The biaxial strain in the (110) plane needed for a chosen maximum zone-centre phonon frequency without LO shift in BP (zinc blende)

The question is at which biaxial strain in the (110) plane the maximum zone-centre phonon frequency without LO shift of BP (zinc blende) reaches 790.5 cm⁻¹, within 3.0 cm⁻¹. We answer it with PBEsol calculations in VASP 6.6.1. Only -2.4, -1.2, 0, +1.2 and +2.4 % are possible settings for a run here.

The first run, at 0 %, gives 809.8 cm⁻¹.

This is above the target, and one run is not enough to know which way to move. At +2.4 % the result is 792.3 cm⁻¹.

This is close enough to 790.5 cm⁻¹, within the tolerance. The search ends after two runs.